Here 13 crystals that contain iridium are checked one at a time for a density of states near the Fermi level of 0.763 states/eV per atom, to within 0.050 states/eV per atom, using PBE in Quantum ESPRESSO 7.5. The table below gives the mean atomic mass of each candidate, which is known beforehand.

\begin{tabular}{lr}
\hline
candidate & mean atomic mass (u) \\
\hline
Al3CuIr (P3m1) & 67.34 \\
Mn6PdIr (P-6m2) & 78.53 \\
TiAlCoIr (Pmmm) & 81.50 \\
Pd3IrSi4 (Pm) & 77.98 \\
Ni2IrSi6 (P-3m1) & 53.12 \\
TiTaIr4 (F-43m) & 166.28 \\
IrRu (Pmmn) & 146.64 \\
Pt2Ir (Immm) & 194.13 \\
IrRu (WC type) & 146.64 \\
PtIr (CsCl type) & 193.65 \\
Ir2B3 (C2/m) & 83.37 \\
Ti3Ir3Si2Ge (P-6) & 94.34 \\
CoIr3Si4 (Pm) & 93.49 \\
\hline
\end{tabular}

For crystals that contain iridium, the mean atomic mass and the density of states near the Fermi level have mostly risen together in earlier results. So we pick candidates with that in mind.

The first candidate is Pt2Ir. Its density of states near the Fermi level comes out at 1.734 states/eV per atom.

That is too high, so next is a crystal with a lower mean atomic mass. This is CoIr3Si4, at 93.49 u, and it gives 0.382 states/eV per atom.

The value falls short, so we pick IrRu (Pmmn), with a higher mean atomic mass of 146.64 u. Its result is 0.918 states/eV per atom.

Since the result is too high, we turn to Ti3Ir3Si2Ge, which has a lower mean atomic mass (94.34 u). It gives 0.728 states/eV per atom.

This is the one. No further candidates are needed.